### What biaxial strain in the (0001) plane gives C (P6_3/mmc) the strain normal to the plane we are after

You wanted to know what biaxial strain in the (0001) plane brings the strain normal to the plane of C (P6_3/mmc) to 0.183 %, give or take 0.030 %. I ran r2SCAN+rVV10 calculations in VASP to find out. I should mention that I'm limited to -1, -0.5, +0.5 and +1 %, and runs at any other setting aren't possible.

A first calculation at +1 % came out at 0.232 %. The first run used a setting at one end of the range, and its result was too high. That leaves only the settings on one side, so I tried -0.5 % next, which gave -0.132 %. The target lies between the results at -0.5 % and +1 %, so the next run was at +0.5 %, in between. It gave 0.104 %. None of the available settings gets within the tolerance. The target of 0.183 % sits between the results for +0.5 % and +1 %, adjacent settings, and the better of them is +1 % with 0.232 %. A linear interpolation suggests the target would be reached at about +0.81 %.